# The minimum direct gap of crystals that contain phosphorus and the search for a target value

The aim was to find, among 9 crystals that contain phosphorus, a crystal with a minimum direct gap of 1.952 eV within 0.090 eV. Calculations used LDA in Quantum ESPRESSO, one candidate after another. We took the structures from earlier relaxations with PBEsol. For each candidate, the table gives the known mean atomic mass.

| candidate | structure | mean atomic mass (u) |
|---|---|---|
| AlP | zinc blende | 28.98 |
| Al3GaAs2P2 | P3m1 | 45.31 |
| Ca6As3P | R-3m | 49.62 |
| GaBP2 | P3m1 | 35.62 |
| GaP | zinc blende | 50.35 |
| AlGa2SbP2 | Cm | 58.36 |
| Al4GaP5 | R3m | 33.25 |
| BPO4 | C2 | 17.63 |
| Mg6As3P | R-3m | 40.16 |

The choice of candidates followed a trend from earlier results for crystals that contain phosphorus. In these, the minimum direct gap mostly falls as the mean atomic mass rises.

The first calculation, for AlP, gives 3.018 eV.

To lower the result, we chose Mg6As3P, whose mean atomic mass is higher (40.16 u). This gives 0.656 eV.

The linear estimate for the mean atomic mass is 34.03 u. Among those left, Al4GaP5 is closest, at 33.25 u. Its value is 1.994 eV.

Its value matches 1.952 eV within the tolerance, so this crystal is the one we looked for.